The task is to find, among 9 crystals of space group Pm-3m, a crystal whose longitudinal speed of sound is 7.014 km/s within 0.100 km/s. The calculations use PBEsol in the unnamed code. They are done one candidate at a time.

The candidates and their known mean atomic mass:

| candidate | mean atomic mass (u) |
|---|---|
| Ti3NbC4 | 35.57 |
| Ca3GeN | 41.37 |
| Ba3GaO | 99.54 |
| ZrTa3C4 | 85.26 |
| MgSc3O | 35.03 |
| Ti3CdC | 53.60 |
| Sc3CuO | 42.88 |
| La4SeS3 | 91.35 |
| Y3InO | 79.51 |

We know something from earlier results. In crystals of space group Pm-3m, the longitudinal speed of sound is mostly lower when the mean atomic mass is higher. The search uses this.

Starting with La4SeS3, we obtain 4.870 km/s.

The result is too low. Ti3CdC has a lower mean atomic mass, namely 53.60 u. It comes out at 7.090 km/s.

Ti3CdC gives 7.090 km/s, close enough to 7.014 km/s. We stop here, after two runs.